**Searching crystals of space group P-43m for a chosen Debye temperature**

Among 12 crystals of space group P-43m, we look for one with a Debye temperature of 228 K, within 10 K. We calculate candidates one by one with PBE+D3(BJ) in CP2K.

The table lists the mean atomic mass of each candidate, which we already know.

| candidate | mean atomic mass (u) |
|---|---|
| Al4SbP3 | 40.33 |
| Al4As3P | 45.46 |
| GeSn4C3 | 72.94 |
| GePb4C3 | 117.18 |
| In4SbP3 | 84.25 |
| B4PN3 | 14.53 |
| Cd4TeSe3 | 101.77 |
| Cd4Te3Se | 113.93 |
| Al4Sb3As | 68.52 |
| In4AsP3 | 78.39 |
| Ga4As3P | 66.83 |
| Zn4Te3Se | 90.41 |

Earlier results on crystals of space group P-43m point to a trend: where the mean atomic mass is higher, the Debye temperature is mostly lower. This trend guides the choice.

We start with Cd4Te3Se, whose Debye temperature comes out at 152 K. That is too low, so we turn to a crystal with a lower mean atomic mass: Cd4TeSe3, with 101.77 u. It gives 164 K. Joining the last two results with a straight line, we expect the target near a mean atomic mass of 36.92 u. The nearest candidate left is Al4SbP3, with 40.33 u. It yields 438 K. We fit a straight line to the last two results and read off a mean atomic mass of about 87.42 u. Next is Zn4Te3Se, whose mean atomic mass of 90.41 u is closest. It gives 229 K. That value matches the target, 228 K, and the search ends after four runs.